So for Zn4HgTe2Se3 (R3m), we're looking for the share of Se replaced by S where the density comes out at 5.984 g/cm³, within 0.030 g/cm³. The runs are PET-OMAD-S, done in UPET. Runs are possible at 0, 33.3, 66.7, 83.3 and 100 %. That's the full list.

The first run is at 33.3 %, and it gives 6.035 g/cm³. The value is too high. To see which way it moves, we need a second run. At 0 % it's 6.169 g/cm³.

Oops, further off than before. We go the other way, to 66.7 %. It gives 5.894 g/cm³. 33.3 % and 66.7 % are neighbours. The target of 5.984 g/cm³ lies between their results. Neither result is within the tolerance, though. The closest is 33.3 %, with 6.035 g/cm³. A straight line between the two reaches 5.984 g/cm³ at about 45 %.